The question here is what biaxial strain in the (100) plane brings the strain normal to the plane of SiGe (C2/m) to -0.577 %, within 0.070 %. Runs with PET-OMat-S in UPET are used to find it. Within this data set, results can only be looked up at -1.5, -0.75, +0.75 and +1.5 %.

A first run is made at +0.75 %. It gives -0.319 %. We know that a crystal that is stretched in a plane usually gets thinner across it. With the value so far too high, the next run is placed at +1.5 %. It gives -0.612 %. This meets the target of -0.577 % within the tolerance. The search took two runs in total.